**Finding the biaxial strain in the (001) plane that gives NiPd2RuGe2 (P-4m2) the wanted volume per atom**

The aim here is to find the biaxial strain in the (001) plane at which NiPd2RuGe2 (P-4m2) has a volume per atom of 14.493 Å³, within 0.010 Å³. The calculations use PET-MAD-S 1.6 in UPET 0.3.1. We only have calculations at -0.5, 0, +0.5 and +1 %, so those are the settings to choose from.

The first run, at -0.5 %, gives 14.342 Å³. The value so far is too low. Since stretching a crystal usually gives it more volume, the next setting to try is 0 %, which gives 14.421 Å³.

A straight line through the last two runs reaches the target at about +0.46 %. The nearest available setting is +0.5 %, which gives 14.500 Å³. That result is within the tolerance, which ends the search.